I was looking for one among 11 crystals that contain nitrogen with a minimum direct gap of 2.906 eV, to within 0.100 eV. Each candidate was calculated in turn in SIESTA using BLYP. The structures were not relaxed in these runs, as that had already been done with PBE.

Here is the mean atomic mass for each candidate, which was known beforehand.

```json
[
  {"candidate": "Zr3Ge3N8 (R3)", "mean atomic mass (u)": 43.1},
  {"candidate": "GaAlN2 (Cm)", "mean atomic mass (u)": 31.2},
  {"candidate": "ScGa2BN4 (Pm)", "mean atomic mass (u)": 31.4},
  {"candidate": "In3B5N8 (C2)", "mean atomic mass (u)": 31.9},
  {"candidate": "Si3N4 (P31c)", "mean atomic mass (u)": 20.0},
  {"candidate": "GaIn3BN5 (R3m)", "mean atomic mass (u)": 49.5},
  {"candidate": "AlGaIn2N4 (Cm)", "mean atomic mass (u)": 47.8},
  {"candidate": "Sc3B5N8 (C2)", "mean atomic mass (u)": 18.8},
  {"candidate": "Al4P3N (R3m)", "mean atomic mass (u)": 26.9},
  {"candidate": "ScIn2BN4 (Pm)", "mean atomic mass (u)": 42.7},
  {"candidate": "Zr3Si3N8 (R3)", "mean atomic mass (u)": 33.6}
]
```

I relied on a trend seen in earlier results for crystals that contain nitrogen: a higher mean atomic mass mostly came with a smaller minimum direct gap.

I started with ScGa2BN4, which gave 2.656 eV. The result was below the target, so the next candidate needed a lower mean atomic mass. I chose GaAlN2 (31.2 u), which gave 2.933 eV. That matched the target of 2.906 eV within the tolerance, which made this crystal the answer.